The question addressed here is what pressure gives WMo2N3 (Cmc2_1) a volume per atom of 9.82 Å³, to within 0.02 Å³. Each step is a calculation with PET-MAD-S 1.6, carried out in UPET 0.3.1. The available settings are limited to 0, 2.5, 5, 7.5 and 10 GPa.

Run 1 is at 10 GPa and gives 9.68 Å³.

It is known that pressure lowers the volume per atom. As the value at this point was too low, 7.5 GPa was chosen next and returned 9.75 Å³.

On a straight-line estimate the target falls at about 5.0 GPa, so the next run is at the nearest setting, 5 GPa. It gives 9.83 Å³.

This is within the tolerance of the target, so the search ends here.

For reference, the runs are summarised below in the order in which they were performed.

```
pressure (GPa)	volume per atom (Å³)
10	9.68
7.5	9.75
5	9.83
```